**The bulk modulus of crystals of space group P2/m that contain oxygen: a search for a given value**

Of 16 crystals of space group P2/m that contain oxygen, the aim was to identify one with a bulk modulus of 109.86 GPa, to within 5.00 GPa. The bulk modulus was obtained with PET-OMat-S in UPET, candidate by candidate. For each candidate, the volume per atom from earlier calculations is collected in the table below.

| candidate | volume per atom (Å³) |
|---|---|
| Ir3WO8 | 11.259 |
| Ta3IrO8 | 11.857 |
| ReMoO6 | 15.180 |
| HfV3O8 | 10.929 |
| TiNb3O8 | 11.886 |
| WMoSO9 | 13.505 |
| NbV3O8 | 11.043 |
| TiTa2VO8 | 11.697 |
| Ta3NbO8 | 12.071 |
| Ir2RuWO8 | 11.171 |
| ZrHf3O8 | 12.792 |
| TaFeS2O2 | 15.299 |
| LiV2AgO4 | 12.466 |
| IrRu2WO8 | 11.114 |
| WMoTeO9 | 15.236 |
| Ru3WO8 | 11.029 |

For crystals of space group P2/m that contain oxygen, a larger volume per atom had mostly coincided with a lower bulk modulus in earlier results, so candidates were selected with this in mind.

1. For the first candidate, Ir3WO8, the calculation gave a bulk modulus of 253.94 GPa.
2. As the result lay above the target, TaFeS2O2 was taken next for its larger volume per atom of 15.299 Å³, and it gave 110.99 GPa.

This crystal therefore matched the target of 109.86 GPa, and the search was complete after two runs.